Candidates: 12 crystals that contain copper. Wanted: a formation energy of -1.71 eV/atom, allowing 0.08 eV/atom. Each is calculated in turn with PBE+U in VASP.

Known mean atomic mass for all candidates:

```
candidate,mean atomic mass (u)
Eu2Y4FeCu (Pmc2_1),97.37
Cr9Cu3O16 (C2),32.66
CaV4Cu3O12 (C2/m),31.32
MnFe3Cu4O8 (R-3m),37.79
VNi3Cu4O8 (R-3m),38.07
GdTi4Cu8 (I4/mmm),65.93
Eu2CdCu2 (P4/mbm),108.68
MnCuMo2O8 (P-1),36.53
CrCuAgF6 (P4_2nm),37.49
LaGdCu2Ge4 (Immm),89.22
GdAl6Cu6 (Immm),53.88
Cr4Cu3PbO12 (R-3),39.89
```

Past results for crystals that contain copper: where the mean atomic mass is higher, the formation energy is mostly higher too. Choosing candidates on that basis.

The first crystal calculated is Eu2Y4FeCu, giving 0.06 eV/atom.

That is above the target. Moved to a lower mean atomic mass with Cr4Cu3PbO12, at 39.89 u. Result: -1.67 eV/atom.

This crystal meets the target of -1.71 eV/atom. Search ended after two runs.